### Finding the right biaxial strain in the (001) plane for a chosen Fermi velocity in CoPd (P4/mmm)

For CoPd (P4/mmm), the aim is a Fermi velocity of 3.5 ×10⁵ m/s, within 0.1 ×10⁵ m/s. The question is what biaxial strain in the (001) plane gets there, and PBEsol calculations in Quantum ESPRESSO answer it. The search is confined to -1, 0, +1 and +2 %, as these are the only settings at which runs can be made.

The search opens at 0 %, with a result of 3.3 ×10⁵ m/s. Since the result falls short and one run cannot tell the direction, another run at +1 % is made. The result is 3.1 ×10⁵ m/s. Drawing a straight line through the last two results points to roughly −1.0 %. The closest setting on offer, −1 %, yields 3.5 ×10⁵ m/s. This lands close enough to the target of 3.5 ×10⁵ m/s, and the search stops there.